In this example, the biaxial strain in the (11-20) plane is sought at which the maximum zone-centre phonon frequency without LO shift of Ni (hcp) reaches 337.53 cm⁻¹, within 0.80 cm⁻¹. The question is answered by calculations with ADP in LAMMPS. Calculations can be run only at the following settings: -2.4, -1.6, -0.8 and 0 %.

To begin with, a calculation is made at 0 %. It gives 325.36 cm⁻¹.

A value that is too low was found at the first setting, which lies at the edge of the available range. All remaining candidates are on one side of it. -1.6 % is therefore chosen, and the result is 337.02 cm⁻¹.

The required accuracy has been reached, and the search is finished with two runs.